For GaAlAs2 (P-4m2), the shear strain between [100] and [001] is varied until the band gap is within 0.02 eV of 1.70 eV. The runs use G0W0@PBE in VASP 6.6.1. All structures had previously been relaxed with PBEsol. Only the following settings can be computed: 0, +1.8, +3.6 and +5.4 %.

The first run, at 0 %, gives 1.77 eV. The first run used the setting at one end of the range. Its value was too high. Only settings on one side are left, so +3.6 % is next. It gives 1.58 eV.

The last two runs define a straight line that meets the target at about +1.3 %. Running at the nearest available setting, +1.8 %, gives 1.70 eV. This run is within the tolerance. No further settings are tried.